The task is to find the strain along [110] under uniaxial stress that brings the static permittivity of SiO2 (rutile) to 10.4 within 0.1. To this end, calculations were performed with LDA in VASP. The runs are restricted to -2, -1, 0, +1 and +2 %, and no other settings are available.

The initial run was made at 0 % and produced 10.1.

The result lies below the target. Since one run alone does not indicate the direction of change, a further calculation was performed at +1 %. It gave 10.4.

The search is therefore complete, having required two runs in total.